Calculations with r2SCAN in VASP are used to find the biaxial strain in the (001) plane at which Pb8SeS7 (P2/m) has a density of 7.43 g/cm³, to within 0.01 g/cm³. At settings other than -1.5, -0.75, 0, +0.75 and +1.5 %, no runs could be done.

At 0 %, the first calculation gives 7.53 g/cm³. Up to this point the value was too high. It is known that stretching a crystal usually lowers its density, so the search moved to +0.75 % and obtained 7.48 g/cm³. A straight line through the last two runs reaches the target at about +1.50 %. The nearest available setting is +1.5 %, which gives 7.43 g/cm³. The difference from the target is within the tolerance, and the search was complete after three runs.